### Finding the shear strain between [001] and [110] at which SrTiO3 (cubic perovskite) reaches a target mean nearest-neighbour distance

At what shear strain between [001] and [110] does SrTiO3 (cubic perovskite) reach a mean nearest-neighbour distance of 2.0889 Å, within 0.0004 Å? Calculations with PET-OMAD-S+D3(BJ) in UPET can answer that, as follows. Of all the settings one might want, only 0, +1.5, +3 and +4.5 % can actually be computed.

I started at +3 %, which gives 2.0859 Å. This is too low. One run does not show which direction to move in, so the second run is at 0 %, giving 2.0915 Å. From a straight line through the two most recent results, the target should be at about +1.4 %. The run at +1.5 %, as close as possible to that, gives 2.0887 Å. That falls within the tolerance around the target, which ends the search.